Among 12 crystals of three elements, I looked for one with a formation energy of −2.9098 eV/atom, within 0.1000 eV/atom, calculating one at a time with PBE+D3 in SIESTA 5.4.2. The table below collects the mean nearest-neighbour distance of the candidates from earlier calculations.

| candidate | mean nearest-neighbour distance (Å) |
|---|---|
| Ga2SeS (P-6m2) | 2.4339 |
| Al3As2P (Imm2) | 2.4143 |
| Cs2GeF6 (Fm-3m) | 2.1604 |
| SiPbO3 (cubic perovskite) | 2.0245 |
| CdIBr (P3m1) | 2.9035 |
| GaInSe2 (P-6m2) | 2.5801 |
| K4ZnAs2 (R-3m) | 2.9132 |
| Mg2SiO4 (P-3m1) | 1.7883 |
| Cd2SnO4 (Pbam) | 2.1684 |
| MgHgI4 (P-4m2) | 2.8192 |
| Ag2BrF (P4/nmm) | 2.3954 |
| AlGa5P6 (Cm) | 2.3799 |

Among crystals of three elements, a larger mean nearest-neighbour distance has mostly gone with a higher formation energy in earlier results. That steered which candidate I picked next. K4ZnAs2 came first and gave −0.4887 eV/atom. The value was above the target. Going to a smaller mean nearest-neighbour distance meant SiPbO3, at 2.0245 Å, which gave −1.9572 eV/atom. With the result too high, Mg2SiO4 came next because of its smaller mean nearest-neighbour distance (1.7883 Å). It gave −2.9091 eV/atom. That puts it within the tolerance, so I stopped the search with this crystal.